To find a longitudinal speed of sound of 3.454 km/s within 0.100 km/s among 9 crystals of space group Pm-3m, the candidates are calculated one by one with SevenNet-0 in SevenNet 0.13.0. The table below lists the mean nearest-neighbour distance of every candidate, taken from earlier calculations.

\begin{tabular}{lr}
\hline
candidate & mean nearest-neighbour distance (Å) \\
\hline
MgZn3Se4 & 2.708 \\
Ca3MgSe4 & 2.929 \\
Hf4CN3 & 2.282 \\
Ba3GeO & 2.963 \\
Mn4Co8Pb3Sb & 2.606 \\
Hf4C3N & 2.311 \\
Te & 3.199 \\
Mg3ZnS4 & 2.600 \\
Ba3SiO & 2.957 \\
\hline
\end{tabular}

Within crystals of space group Pm-3m, earlier results link a larger mean nearest-neighbour distance to a smaller value of longitudinal speed of sound in most cases. The candidates are chosen accordingly.

1. The first candidate is Hf4CN3, with a longitudinal speed of sound of 5.501 km/s.
2. The result lies above the target. The search therefore moves to Ca3MgSe4, whose mean nearest-neighbour distance is larger at 2.929 Å, and obtains 4.719 km/s.
3. Too high a value calls for a larger mean nearest-neighbour distance, so Te (3.199 Å) follows. It gives 2.983 km/s.
4. To raise the value, the next candidate is Ba3GeO, with a smaller mean nearest-neighbour distance of 2.963 Å. Its result is 3.406 km/s.

This crystal fulfils the condition, which concludes the search.